Which of 14 crystals that contain gallium has an effective hole mass of 0.565 mₑ, within 0.040 mₑ? To answer this, I calculated the effective hole mass of one candidate after another with PBEsol in VASP 6.6.1. Earlier calculations provide the band gap for each candidate, as listed in the following table.

| candidate | structure | band gap (eV) |
|---|---|---|
| LuGaO3 | R-3c | 3.75 |
| Al3Ga3Sb2As2P2 | Pc | 0.84 |
| Al3Ga3Sb5P | Cm | 0.31 |
| Y7GaN8 | P-6m2 | 0.96 |
| Al5Ga2InAs6P2 | Pm | 1.19 |
| Y2AlGa2N5 | Cm | 1.79 |
| Ga4Te3Se3 | C2 | 0.52 |
| Al3Ga3As2P4 | Pmm2 | 1.21 |
| Ga2InAsP2 | Imm2 | 0.68 |
| AlGaInAs3 | Cc | 0.58 |
| Al2GaIn2As5 | Imm2 | 0.51 |
| Al2GaAs3 | Cc | 1.34 |
| YGaN2 | I-42d | 2.36 |
| Al2Ga3InP6 | P-4m2 | 1.29 |

Earlier results for crystals that contain gallium show that those with a larger band gap mostly have a larger effective hole mass. I used this to guide the choice of the next candidate. The first candidate is YGaN2, whose effective hole mass comes out as 1.014 mₑ. To bring the result down, I turned to Al3Ga3As2P4, which has a smaller band gap of 1.21 eV. Its result is 0.242 mₑ. Drawing a straight line through the two most recent results gives a band gap of roughly 1.69 eV. I therefore calculated Y2AlGa2N5 (1.79 eV), the nearest candidate left, and obtained 0.564 mₑ. With this result, the crystal meets the target value 0.565 mₑ, and no further candidates were needed.